### Screening crystals that contain nitrogen by effective hole mass

The question is which of 8 crystals that contain nitrogen has an effective hole mass of 0.135 mₑ, within 0.020 mₑ. The effective hole mass is calculated for one candidate at a time with LDA in Elk. The structures used here come from earlier relaxations with PBEsol. Earlier calculations provide the minimum direct gap for all candidates, listed here.

| candidate | minimum direct gap (eV) |
|---|---|
| AlN (wurtzite) | 4.200 |
| YAlN2 (P4/mmm) | 0.502 |
| NaHfCuN2 (P-4m2) | 0.917 |
| MgGeN2 (R-3m) | 2.711 |
| AlBN2 (P3m1) | 5.130 |
| Ca3SbN (Pm-3m) | 0.317 |
| YSc2GaN4 (C2/m) | 1.071 |
| ScInN2 (R-3m) | 2.545 |

Among crystals that contain nitrogen, the minimum direct gap and the effective hole mass have mostly risen together in earlier results: where the minimum direct gap is larger, the effective hole mass is usually larger. The search uses this as a guide.

The first candidate is ScInN2, and its effective hole mass comes out as 0.406 mₑ.

That is too high, so the next candidate should have a smaller minimum direct gap: YSc2GaN4, with 1.071 eV. It gives 0.431 mₑ.

The result for YSc2GaN4 moved away from the target, against the rule of thumb, so minimum direct gap is not all that matters. The search continues. Since the value is too high, a smaller minimum direct gap is needed. Ca3SbN has 0.317 eV and gives 0.136 mₑ.

Ca3SbN gives 0.136 mₑ and so meets the target of 0.135 mₑ. The search used three runs.